The aim is to find, among 12 crystals that contain tantalum, one with a volume per atom of 12.586 Å³, within 0.500 Å³. Candidates are calculated one after the other with AM05 in SIESTA 5.4.2.

The candidates and their known mean atomic masses:

```
candidate,structure,mean atomic mass (u)
Ti3TaZn2Si2,Fmm2,64
TaAlPb2O6,Fm-3m,72
TiTaVN3,Imm2,54
TaBiSe4,Cmmm,118
TiTa2NbO8,C2/m,53
Ba2TaFeO6,Fm-3m,61
Ta2NbV2CrC4,Pm,66
TaInS2,P-6m2,90
TiTa3Zn2Si2,Fmm2,97
TaTeS,F-43m,114
TaN,I4_1md,97
TaAlCo2,P4/mmm,81
```

The choice of the next candidate follows a trend from earlier results for crystals that contain tantalum: where the mean atomic mass is higher, the volume per atom is mostly larger as well.

1. The search starts with Ta2NbV2CrC4, which gives 11.133 Å³.
2. Too low. A crystal with a higher mean atomic mass is chosen, TaAlPb2O6 (72 u), and gives 12.106 Å³.

The crystal meets the criterion, so no further candidate is needed. Total: two runs.